### Crystals that contain germanium: selection by elastic constant C12

The elastic constant C12 of 11 crystals that contain germanium is calculated one by one with SevenNet-0 (SevenNet) until one reaches 161.88 GPa within 5.00 GPa. From earlier calculations, volume per atom is already available for each candidate:

| candidate | structure | volume per atom (Å³) |
|---|---|---|
| Zn4SiGeO8 | P3m1 | 11.4 |
| AlAgGe2O6 | R-3 | 13.1 |
| ZrSi4Ge5 | I-4m2 | 23.1 |
| GePbB2O6 | R-3 | 11.4 |
| GeTe | rock salt | 27.1 |
| ZrHfGe2O8 | I-4m2 | 12.0 |
| Fe6Ge2B | P-62m | 11.2 |
| Ca3GeAs | Pm-3m | 33.6 |
| Co3Pt2Si3Ge2 | P3m1 | 15.3 |
| HfZn2GeO6 | R3 | 10.8 |
| Si5Ge3 | P-43m | 21.5 |

Previous results for crystals that contain germanium: larger volume per atom, mostly lower elastic constant C12. Used to order the candidates. First candidate: AlAgGe2O6. Elastic constant C12: 88.87 GPa. This is too low, so the next candidate has a smaller volume per atom: HfZn2GeO6, with 10.8 Å³. It gives 159.28 GPa. This crystal fits. No further candidates checked.